## ZrHfN2 (Pmmn): adjusting the biaxial strain in the (001) plane to reach a given density

Our question concerns ZrHfN2 (Pmmn): what biaxial strain in the (001) plane brings its density to 10.509 g/cm³, give or take 0.030 g/cm³? To find out, we run PBE calculations in CP2K. Keep in mind that runs are available only at -2, -1, 0, +1 and +2 %, so the answer has to be one of these values.

A first run at 0 % gives a value of 10.347 g/cm³. Since the value is too low and stretching a crystal usually lowers its density, there is no need to test settings on the other side. The next run, at -1 %, produces 10.501 g/cm³. This meets the target of 10.509 g/cm³ within the tolerance, and the search is complete.